Among 11 crystals that contain silver, we look for one with an elastic constant C12 of 63 GPa, within 4 GPa. The elastic constant C12 is calculated with LDA in GPAW for one candidate after another. For each candidate, the table lists the formation energy from earlier calculations.

| candidate | formation energy (eV/atom) |
|---|---|
| Li2InAg (F-43m) | -0.36 |
| Ba2AgAuBi2 (P-6m2) | -0.76 |
| Ag3Sn (Cu3Au type) | -0.02 |
| ScAg3C (Pm-3m) | 0.55 |
| ZrZnAg2 (Heusler) | -0.15 |
| AgMo3 (Cu3Au type) | 0.35 |
| ScAg (CsCl type) | -0.33 |
| Cd2AgAu (Heusler) | -0.16 |
| HfInAg2 (Heusler) | -0.13 |
| NiCu2Ag (P4/mmm) | 0.12 |
| BaAgAs (P-6m2) | -0.79 |

For crystals that contain silver, earlier results suggest that formation energy and elastic constant C12 mostly rise together. A candidate with a higher formation energy is therefore likely to have a higher elastic constant C12, and we choose accordingly.

Our first candidate, AgMo3, has an elastic constant C12 of 224 GPa. The value lies above the target. Moving to a lower formation energy, we calculate BaAgAs, whose formation energy is -0.79 eV/atom, and get 50 GPa. A straight line through the last two results puts the target at a formation energy of about -0.70 eV/atom. Among the crystals left, Ba2AgAuBi2 comes nearest, with -0.76 eV/atom, and it gives 50 GPa. Since we are below the target, we choose a crystal with a higher formation energy. ScAg, at -0.33 eV/atom, gives 89 GPa. Too high, then, and so the next candidate should have a lower formation energy. We take Li2InAg (-0.36 eV/atom) and find 53 GPa. The search stops here without finding the crystal. The rule we followed, together with what we have computed, points to a formation energy between -0.36 eV/atom and -0.33 eV/atom, but no candidate left to try has a value there. Of the crystals examined, Li2InAg came nearest, with 53 GPa.